This section follows a search through 13 crystals that contain iron for a density of states near the Fermi level of 0.659 states/eV per atom, with a tolerance of 0.030 states/eV per atom, where each candidate was calculated in turn with PBEsol in Quantum ESPRESSO 7.5.

Each candidate's mean atomic mass, available before the search, appears in the table below.

```
candidate           mean atomic mass (u)
Sr2FeCoO6 (Fm-3m)                  38.60
Fe2CoNi2Pt3 (Pmmm)                109.16
FeNi3 (P2/m)                       57.98
Li2FeCoO4 (I-4m2)                  24.08
Sr2MnFeO6 (Fm-3m)                  38.20
FeCoB2 (P2_1/m)                    34.10
Al2FeIr (Heusler)                  75.51
Fe3Co5 (Amm2)                      57.78
FeNiB (Fmmm)                       41.78
Fe3Co3Pb2C2 (Pmmm)                 78.28
MnFe6 (C2/m)                       55.72
FeRu (R-3m)                        78.46
CdFeO2 (P4/mmm)                    50.06
```

Since earlier results for crystals that contain iron mostly pair a higher mean atomic mass with a higher density of states near the Fermi level, candidates were chosen with this in mind.

MnFe6 is taken first, and its density of states near the Fermi level comes to 1.041 states/eV per atom. Since the result lies above the target, the next candidate has a lower mean atomic mass. It is Li2FeCoO4, at 24.08 u, and it gives 0.603 states/eV per atom. A linear estimate based on the last two results suggests a mean atomic mass of about 28.13 u. The nearest remaining candidate is FeCoB2, at 34.10 u, with a result of 0.655 states/eV per atom. This crystal meets the target within the tolerance and ends the search.